For NaCNO (R3m), the task is to tune the pressure until the density is 2.157 g/cm³ to within 0.020 g/cm³. The calculations were done with PBEsol in VASP. We can only run at 0, 2, 4 and 8 GPa, which means the closest match among those is the best we can report.

Starting at 0 GPa, the result is 1.902 g/cm³. The current value is too low, and pressure raises the density. That makes 2 GPa the sensible next step. It gave 2.040 g/cm³. Drawing a straight line through the last two results puts the target at roughly 3.7 GPa. The closest available setting, 4 GPa, gives 2.150 g/cm³. Good enough, as it's inside the tolerance, and the search ends there.